## Identifying a crystal with the required mean nearest-neighbour distance from among crystals of space group R3m

Which of 17 crystals of space group R3m has a mean nearest-neighbour distance of 2.22 Å, within 0.03 Å? Candidates are calculated one by one, using LDA in SIESTA. Known values of mean atomic mass for the candidates are as follows.

| candidate | mean atomic mass (u) |
|---|---|
| Al2In3As3P2 | 68.51 |
| Hg5Te4S | 154.54 |
| BiSbTe2Se | 132.98 |
| ZnFeTe2 | 94.11 |
| CdCoTe2 | 106.64 |
| In4GeC2 | 79.42 |
| Ga5Sb2As2P | 77.30 |
| PbSb2Te2S2 | 110.01 |
| Mg2SnPb2S5 | 74.20 |
| ZrNbCN | 52.54 |
| AuSbTe2 | 143.48 |
| Si3Ge2Sn5 | 82.31 |
| AlIn3AsP3 | 67.41 |
| AlIn4As3P2 | 77.30 |
| NiPtS2 | 79.47 |
| Ge2TeS | 76.23 |
| B2PN | 16.65 |

The selection draws on earlier results for crystals of space group R3m, in which a higher mean atomic mass has mostly been accompanied by a larger mean nearest-neighbour distance.

AlIn4As3P2 was calculated first and gives 2.52 Å.

The value exceeds the target. We therefore moved to ZrNbCN, whose mean atomic mass is lower at 52.54 u, and obtained 2.23 Å.

The result lies within tolerance of the target of 2.22 Å, so the search closes with this crystal.